The task is to find which of 11 crystals that contain lithium has a band gap of 4.950 eV, within 0.100 eV. We shall calculate the band gap with GLLB-SC in GPAW, taking one candidate after another. These calculations start from crystal structures that had been relaxed with another method, namely PBEsol.

The mean atomic mass is already known for all the candidates. It is listed below.

| candidate | mean atomic mass (u) |
|---|---|
| LiNbO3 (R-3c) | 29.57 |
| Li2S (antifluorite) | 15.31 |
| Li9P2N (R-3m) | 11.53 |
| Li6MgF8 (Fm-3m) | 14.53 |
| LiZr2BiSe6 (Pmm2) | 87.22 |
| LiInTe2 (I-42d) | 94.24 |
| LiAg2BrCl2 (P3m1) | 62.25 |
| LiI (CsCl type) | 66.92 |
| LiYS2 (R-3m) | 39.99 |
| LiYSe2 (R-3m) | 63.45 |
| Li2Zn3Te4 (P-43m) | 80.05 |

For crystals that contain lithium, earlier results suggest that the band gap is mostly smaller where the mean atomic mass is higher. This is our guide in choosing the next candidate. The search starts with LiI, for which we obtain 4.307 eV. Too low. Following the rule of thumb, we move to a lower mean atomic mass and try LiAg2BrCl2 (62.25 u), which gives 3.621 eV. Against the rule of thumb, LiAg2BrCl2 takes us further from the target. This shows that mean atomic mass is not the only thing that matters, but we continue. Since the value is too low, we look for a lower mean atomic mass. LiYS2 has 39.99 u, and its result is 3.571 eV. This time the rule of thumb fails: LiYS2 is further from the target than before. So mean atomic mass is not all that counts, and we keep going. We are below the target, so we go to LiNbO3, whose mean atomic mass is lower at 29.57 u. This gives 4.944 eV. This is within the tolerance, so this crystal is the one we were looking for.